**FeCo (CsCl type): biaxial strain in the (001) plane for a specified volume per atom**

Task: find the biaxial strain in the (001) plane at which the volume per atom of FeCo (CsCl type) reaches 11.368 Å³, within 0.010 Å³. Calculations with MACE-MPA-0 in MACE answer this. The available settings are limited to -3, -2, -1 and 0 %. No other values can be run.

The first run, at −1 %, gives 11.552 Å³. The current value is too high, and stretching a crystal usually gives it more volume. The search therefore moves to −3 %. The result there is 11.368 Å³. The target is met within the tolerance, which ends the search.